At which share of O replaced by Cl does the distance to the site's neighbours of Ta2O5 (Pmmn) reach 2.4903 Å, to within 0.0030 Å? Calculations with PET-OMat-S in UPET 0.3.1 can answer that. Runs are possible at 0, 2.5, 5 and 10 %, and at no other settings.

Starting at 0 %, the calculation gives 1.9168 Å. With the first run at a limit of the range and its value too low, the remaining candidates all lie on one side. Trying 5 % next gives 2.4902 Å. With that, the target of 2.4903 Å is met within the tolerance after two runs.